At what biaxial strain in the (110) plane does the density of Ge (diamond) reach 5.40 g/cm³, within 0.01 g/cm³? To be settled by PET-OMAD-S calculations in UPET 0.3.1. We are restricted to -1.5, -1, -0.5 and 0 %. Any other setting cannot be run.

The first calculation, at -0.5 %, comes out at 5.33 g/cm³. -1.5 % next, because the value is too low and stretching a crystal usually lowers its density. Result: 5.40 g/cm³. That meets the target of 5.40 g/cm³ within tolerance. No further runs needed.